# Finding a wanted band gap among crystals that contain gallium

The aim is to find which of 12 crystals that contain gallium has a band gap of 0.658 eV, within 0.050 eV. The band gap is calculated with vdW-DF-cx in SIESTA 5.4.2, one candidate at a time. The following table summarizes the volume per atom of the candidates, as obtained in earlier calculations.

| candidate | structure | volume per atom (Å³) |
|---|---|---|
| GaCuO2 | P6_3/mmc | 11.15 |
| GaInTe2 | P-6m2 | 33.00 |
| GaIn3Sb3P | Amm2 | 31.73 |
| GaAgO2 | P6_3/mmc | 12.24 |
| Ga6In2Te3Se5 | P3m1 | 28.55 |
| GaInSb2 | R-3m | 26.18 |
| MgZnAl2Ga2O8 | Imm2 | 10.21 |
| InGaZnO4 | R3m | 12.00 |
| Ga2SbAs | P-4m2 | 26.46 |
| Mg2GaCuTe4 | I-42m | 30.72 |
| GaAlSb2 | P-4m2 | 29.73 |
| GaBi | zinc blende | 32.89 |

For crystals that contain gallium, earlier results show a general trend: where the volume per atom is larger, the band gap is mostly smaller. This trend guides the choice.

1. The search begins with Ga2SbAs, and the calculation gives 0.000 eV.
2. The result lies below the target, so the search turns to GaAgO2, whose volume per atom of 12.24 Å³ is smaller. Its calculated value is 0.628 eV.

This is close enough to the target of 0.658 eV, and the search among the crystals ends here.